To find out which biaxial strain in the (0001) plane brought the strain normal to the plane of MgZn3O4 (P3m1) to 0.97 % (within 0.10 %), I did a series of calculations in VASP with r2SCAN. The set of settings open to calculation was -1, -0.5, +0.5 and +1 %, and nothing else.

At +1 %, the first result was −1.08 %. Since a crystal that is stretched in a plane usually gets thinner across it and the current value was too low, the next run went to −0.5 %. That run gave 0.51 %. From a linear estimate based on the last two runs, the target lay at about −0.93 %. I used −1 %, the nearest setting available, and got 1.02 %. The result was within the tolerance, which ended the search after three runs.